We look for the pressure at which Sr2ZrRuO6 (P4/mmm) has a lattice parameter a of 4.01 Å. A difference of 0.01 Å is allowed. The runs use PBE in VASP. The choice is limited to 0, 2, 4 and 8 GPa. A run at a setting in between is not possible.

The first setting is 4 GPa. It gives 4.05 Å.

So far the result is too high. Because pressure usually shortens the lattice parameters, the next setting is 8 GPa. It gives 4.01 Å. The result lies within the tolerance of the target value. We stop.